## Adjusting biaxial strain in the (0001) plane in Zr2InC (P6_3/mmc) until the density matches the target

I am searching for the biaxial strain in the (0001) plane that brings the density of Zr2InC (P6_3/mmc) to 7.142 g/cm³, within 0.030 g/cm³. Each run is an r2SCAN calculation in VASP. The settings open to me are -3, -1.5, 0, +1.5 and +3 %, and nothing else.

I started at −3 % and got 7.289 g/cm³. So far the result is too high. I know that stretching a crystal usually lowers its density, so the next setting to try was −1.5 %. It gave 7.128 g/cm³. Good enough: the result is within tolerance, and I made two runs in total. Interpolated between the runs, the setting for exactly 7.142 g/cm³ is about −1.63 %.